Search among crystals of space group P-4m2 that contain nitrogen for a given minimum optical phonon frequency

This search covers 11 crystals of space group P-4m2 that contain nitrogen, and the aim is a minimum optical phonon frequency of 108 cm⁻¹ within 3 cm⁻¹. Candidates are calculated one by one with MACE-MPA-0 in MACE. Each candidate's volume per atom, known from earlier calculations, appears in the following table.

| candidate | volume per atom (Å³) |
|---|---|
| KTiCuN2 | 16.2 |
| Al2Ga3InN6 | 11.9 |
| V3Mn3Ga2N2 | 12.0 |
| Mn2NCl | 15.0 |
| RbScZnN2 | 19.5 |
| VAlN2 | 11.0 |
| Y2AlInN4 | 15.0 |
| CsTiCuN2 | 18.4 |
| RbTiCuN2 | 17.1 |
| Ga2PN | 16.1 |
| KYMgN2 | 21.1 |

The choice draws on earlier results for crystals of space group P-4m2 that contain nitrogen: those with a larger volume per atom mostly show a lower minimum optical phonon frequency. A first calculation, for CsTiCuN2, yields a minimum optical phonon frequency of 57 cm⁻¹. This is too low, so a crystal with a smaller volume per atom is next: Mn2NCl, with 15.0 Å³. It gives 114 cm⁻¹. This is too high, so a crystal with a larger volume per atom is next: Ga2PN, with 16.1 Å³. It gives 108 cm⁻¹. That value lies close enough to 108 cm⁻¹, and this crystal ends the search after three runs.